We want to find the biaxial strain in the (001) plane at which Ba2CaTi3O9 (Amm2) has an in-plane stress of -2.647 GPa, give or take 0.500 GPa. To find it, we run PBE calculations in Quantum ESPRESSO 7.5. The available settings are limited to -1.5, -0.75, +0.75 and +1.5 %.

Starting at -1.5 %, the result is -4.990 GPa. Our current value is too low, and more stretching needs more tensile stress. The search therefore moves to +0.75 %, which gives 2.257 GPa. The last two runs, joined by a straight line, put the target at roughly -0.77 %. At -0.75 %, the closest setting to that, the result is -2.430 GPa. This lies within the tolerance around the target of -2.647 GPa, and the search stops after three runs.